Finding the pressure at which AuCl3 (P2_1/c) reaches a target density

At which pressure does the density of AuCl3 (P2_1/c) come to 5.776 g/cm³, within 0.070 g/cm³? This question is answered here with r2SCAN+D3(BJ) calculations in VASP. Only the settings 0, 2, 4 and 8 GPa were available for the runs.

At 0 GPa, the first calculation gives 4.865 g/cm³. It is known that pressure raises the density. As the current value was too low, this pointed towards 4 GPa, and that run returned 5.756 g/cm³. This meets the target: at 4 GPa the result is 5.756 g/cm³, after two runs in total.